Search for the thickness of a film with (110) faces that brings the ionisation energy of CdS (zinc blende) to 5.971 eV, within 0.003 eV, using PBEsol calculations in GPAW 26.7.0. Only 6.2, 10.3, 14.4 and 18.5 Å can be run, and nothing else is available.

At 6.2 Å the result is 5.863 eV. A value below the target at the end of the range leaves only one direction open. The run with 10.3 Å comes next and gives 5.943 eV.

Moving on in the same direction to 14.4 Å, since the last step fell short, gives 5.963 eV. Not there yet, though the trend is right. The run at 18.5 Å gives 5.970 eV. This is close enough to 5.971 eV, so the search ends here, after four runs.